This record covers a search among 12 crystals of space group Cm for a volume per atom of 11.6 Å³ within 0.8 Å³. The volume per atom of each candidate was calculated individually, using PBEsol in VASP 6.6.1.

The table below gives the known mean atomic mass for every candidate.

| candidate | mean atomic mass (u) |
|---|---|
| CsK3Se6 | 72 |
| CdCu5O6 | 44 |
| Y3AlO6 | 39 |
| Sn4Se3S5 | 73 |
| Si3Sn6Pb | 100 |
| Ga2InAsP2 | 65 |
| Zr2VWN4 | 59 |
| Al3AsPN | 33 |
| GaIn4Sb4P | 105 |
| TaNbSe5 | 96 |
| AlGa3As2P2 | 56 |
| Fe2CoNiB2 | 42 |

For crystals of space group Cm, earlier results indicated that the volume per atom was mostly larger where the mean atomic mass was higher. The search made use of this.

A first calculation for TaNbSe5 returned 28.3 Å³.

With the result too high, the search moved to a lower mean atomic mass: CdCu5O6 (44 u), which gave 11.6 Å³.

The result met the target of 11.6 Å³ within the tolerance, so this was the crystal being sought.